## Finding the share of Si replaced by Ge at which Si (diamond) reaches a target mean nearest-neighbour distance

Here the share of Si replaced by Ge is varied until the mean nearest-neighbour distance of Si (diamond) comes to 2.393 Å, allowing 0.008 Å either way. Each run is an r2SCAN calculation in GPAW. Only the following settings can be run: 0, 12.5, 50, 87.5 and 100 %.

A first run at 0 % comes out at 2.360 Å. The first run used a setting at one end of the range, and its value came out too low. That leaves only the settings on one side, so the next run uses 12.5 %. It gives 2.367 Å.

Drawing a straight line through the last two points puts the target near 59 %. I used 50 %, the closest available setting, and got 2.407 Å. The search ends without a match. Settings 12.5 % and 50 % are neighbours, and their results bracket 2.393 Å, yet both fall outside the tolerance. Of the two, 50 % comes closest at 2.407 Å. Interpolating linearly between them puts the target at roughly 37 %.